Matching of a target band gap within a set of crystals that contain aluminium

Which of 16 crystals that contain aluminium has a band gap of 6.63 eV, to within 0.30 eV, is determined by calculating one candidate after another with HSE06 in VASP. The structures used here were obtained from a previous relaxation with r2SCAN.

The mean atomic mass of each candidate is already known and is listed in the following table.

```
candidate	structure	mean atomic mass (u)
Al3GaIn2N6	P3m1	38.7
AlGaInN3	P3m1	42.3
AlGa2N3	R3	34.7
Al4SbAs2P	P-42m	51.3
GaAl3N4	P3m1	25.8
Al2O3	C2/m	20.4
Ti3NbAl12	Im-3m	35.0
Sc2AlInN4	Cmmm	36.0
LiAlC2O6	R-3	15.4
TiAlCN	P3m1	25.2
Al5GaSb6	P3m1	77.9
AlGaIn2BSb5	C2	94.6
Al2FeRuO6	C2/m	30.7
La2AlBiO6	P4/mmm	61.0
AlNi	Pmmn	42.8
SrZrAl2O6	R32	32.9
```

The choice of the next candidate was guided by earlier results for crystals that contain aluminium, according to which the band gap mostly falls as the mean atomic mass rises.

The calculation for AlGaInN3, chosen as the first candidate, gives 1.98 eV. A crystal with a lower mean atomic mass is required because the result lies below the target. LiAlC2O6, with a mean atomic mass of 15.4 u, is calculated next and gives 6.75 eV. This is within the tolerance of the target, 6.63 eV, and this crystal is therefore identified as the one sought. The search ended after two runs.